This problem asks for the biaxial strain in the (100) plane that brings the density of TaNbVN3 (Pm) to 9.71 g/cm³, within 0.03 g/cm³. Each run is a MACE-MPA-0 calculation in MACE. A run may be performed at each of the settings -2.4, -1.2, 0, +1.2 and +2.4 %, but at no other setting.

The search begins at -1.2 %, where the result is 10.01 g/cm³. The current value is too high. It is known that stretching a crystal usually lowers its density, so the search continues with 0 %, which yields 9.87 g/cm³. A linear estimate from the last two results places the target at about +1.4 %. The closest setting available, +1.2 %, gives 9.72 g/cm³. This lies within the tolerance of the target value, and no further runs are needed.